## WTeSe (single layer): biaxial strain in its plane required for a target minimum direct gap

The biaxial strain in its plane is sought at which WTeSe (single layer) has a minimum direct gap of 1.58 eV, within 0.01 eV, using calculations with PBEsol in GPAW. No settings other than -0.5, 0, +0.5 and +1 % were accessible to the calculations.

Starting at 0 %, the result is 1.51 eV. This is too low, and a single run does not show which way to go, so a second run is made at +1 %. It gives 1.38 eV.

Drawn through the last two runs, a straight line meets the target at about -0.54 %. The next run is at -0.5 %, the nearest setting, and gives 1.58 eV. The search thus ends after three runs, the target of 1.58 eV being met within the tolerance.